Step by step: reaching a chosen lattice thermal conductivity at 300 K in Mg3BN3 (P4/mmm) by changing the biaxial strain in the (001) plane

Using r2SCAN in VASP, we calculate the lattice thermal conductivity at 300 K of Mg3BN3 (P4/mmm) at several settings of the biaxial strain in the (001) plane, looking for the one that gives 21.0 W/(m K) within 0.6 W/(m K). Runs are available at -3, -2, -1 and 0 % and at no other settings.

A first calculation at 0 % yields 17.1 W/(m K).

The value from the first run, made at the end of the range, is too low. The remaining settings all lie on one side, so -1 % comes next. It yields 21.2 W/(m K).

This result is close enough to the target, so the search stops after two runs.

An interpolation between the runs puts the exact target of 21.0 W/(m K) at about -0.95 %.